Ga2O3 (C2/m) and biaxial strain in the (100) plane: a step-by-step search for a wanted volume per atom

Our question is at what biaxial strain in the (100) plane the volume per atom of Ga2O3 (C2/m) reaches 11.368 Å³, allowing a tolerance of 0.020 Å³. To answer it, we run calculations with GFN1-xTB in tblite 0.8.0. Only -2, -1, 0, +1 and +2 % are available as settings for the runs, and any answer must be chosen from among them.

At -1 %, the starting point of the search, the result is 11.096 Å³.

With a value that is too low, we can use what physics tells us to pick the next setting. In this case stretching a crystal usually gives it more volume, which points toward 0 %, and that setting gives 11.182 Å³.

A straight line through the last two runs reaches the target at about +2.2 %. The nearest setting available is +2 %, and it gives 11.357 Å³.

That result is close enough to the target, 11.368 Å³, and the search ends after three runs.